Our question: at what strain along [1-100] under uniaxial stress does the volume per atom of ZrHf2S6 (P-3m1) reach 21.820 Å³, within 0.020 Å³? We answer it with PBE+D3(BJ) calculations in the unnamed code. Keep in mind that we cannot pick any setting we like. Runs exist for -0.75, 0, +0.75 and +1.5 % and nothing else.

We begin with a run at 0 %. It returns 21.709 Å³.

We are too low at the moment. Recall that stretching a crystal usually gives it more volume. This points us to +1.5 %, which gives 21.923 Å³.

Draw a straight line through the last two runs. It reaches the target at about +0.78 %. The nearest available setting is +0.75 %. It gives 21.816 Å³.

This is close enough to the target of 21.820 Å³. We stop here.